The pressure is sought at which SiGe5 (I-4m2) has a lattice parameter c of 16.7376 Å, to within 0.0100 Å. The lattice parameter c is calculated with Tersoff using LAMMPS 22 Jul 2025. Calculations are available only at the following settings: 0, 1.5, 3 and 4.5 GPa.

Run 1 is made at 0 GPa and gives 16.8363 Å. It is known that pressure usually shortens the lattice parameters. As the value was too high, the search moved to 3 GPa, and the result was 16.6406 Å. From a straight line through the two latest runs, the target lies at about 1.5 GPa. The nearest setting available is 1.5 GPa. It gives 16.7352 Å. The result agrees with the target of 16.7376 Å within the tolerance, so no further runs were made.